At which strain along [100] under uniaxial stress does the volume per atom of Cs2Sn2Br3Cl3 (P4mm) reach 38.7 Å³, within 0.1 Å³? We answer this with PBE calculations in VASP 6.6.1. We can run calculations at -0.8, 0, +0.8 and +1.6 %, and at no other settings.

The search begins at 0 %, with a result of 38.3 Å³. It is well established that stretching a crystal usually gives it more volume. With the current value too low, the sensible next choice is +0.8 %, and it yields 38.5 Å³. A straight line through the last two runs reaches the target at about +1.60 %. The nearest available setting is +1.6 %, which gives 38.8 Å³. This is close enough to the target of 38.7 Å³, within the tolerance, and the search ends after three runs.